**Adjustment of strain along [100] under uniaxial stress to reach a target uniaxial stress in TaNbN2 (Amm2)**

The aim is to determine at which strain along [100] under uniaxial stress the uniaxial stress of TaNbN2 (Amm2) reaches -2.233 GPa, within 0.400 GPa. This is addressed with calculations at the MACE-MPA-0 level in MACE 0.3.16. Calculations are available only at -1, -0.5, +0.5 and +1 %.

The search begins at +0.5 %, where the result is 2.119 GPa. More stretching needs more tensile stress, as is known. As the value so far is too high, the search continues with -0.5 %, which produces -2.100 GPa. This is within the tolerance of the target, and the search ends here.